Aim: find the biaxial strain in the (001) plane at which HfWO4 (Pc) has a mean nearest-neighbour distance of 2.0188 Å, within 0.0005 Å, using LDA in SIESTA 5.4.2. The only available settings are -0.5, 0, +0.5 and +1 %.

At +1 %, the first run gives 2.0289 Å. The value so far is too high. Since stretching a crystal usually moves its atoms apart, the next run uses 0 %, which gives 2.0225 Å. A straight line through the two latest runs hits the target at about −0.58 %. At −0.5 %, the nearest available setting, the result is 2.0186 Å. That is close enough to the target of 2.0188 Å, and the search stops after three runs.